This section describes a search for the biaxial strain in the (110) plane at which the calculated mean nearest-neighbour distance of InSb (zinc blende) equals 2.8427 Å within 0.0020 Å. All runs used TPSS as implemented in VASP. Runs are available at -1.6, -0.8, 0, +0.8 and +1.6 % and at no other settings.

A calculation at 0 % gives a value of 2.8564 Å. The value obtained so far is too high. Since stretching a crystal usually moves its atoms apart, the next run was made at −1.6 %, which gives 2.8294 Å. The last two values, joined by a straight line, point to about −0.81 %. Since −0.8 % is the closest available setting, it was used next and gives 2.8428 Å. With the target of 2.8427 Å now matched within the tolerance, the search ends after three runs.

A full record of the runs, in the order in which they were made, is given below.

| strain (%) | mean nearest-neighbour distance (Å) |
|---|---|
| 0 | 2.8564 |
| −1.6 | 2.8294 |
| −0.8 | 2.8428 |